For ZrCuWO6 (P4_2nm), the question is which biaxial strain in the (110) plane gives a volume per atom of 12.309 Å³, to within 0.020 Å³. It is answered with PET-OMat-S calculations in UPET 0.3.1. No settings other than -1, 0, +1 and +2 % are available for calculation.

The search starts at 0 %, which gives 12.088 Å³. +1 % is chosen next because the value is too low and stretching a crystal usually gives it more volume. It gives 12.168 Å³.

Drawing a straight line through the last two results gives about +2.8 %, so the next run is at +2 %, the nearest setting. It gives 12.316 Å³. The result is close enough to the target, and no further runs are needed.